Finding the strain along [11-20] under uniaxial stress at which SiTe2 (CdI2 type) reaches a target transverse strain

The goal is a transverse strain of 1.14 % for SiTe2 (CdI2 type), within 0.10 %, by adjusting the strain along [11-20] under uniaxial stress. The runs below were done with rVV10 in the unnamed plane-wave code. Only the following settings can be run: -3, -1.5, +1.5 and +3 %.

I started at -1.5 %, which gives 0.55 %.

Here it helps to recall that a crystal that is stretched in one direction usually shrinks across it. The value is currently too low, so the next run uses -3 % and gives 1.13 %.

That is within tolerance of the target, so the search stops here.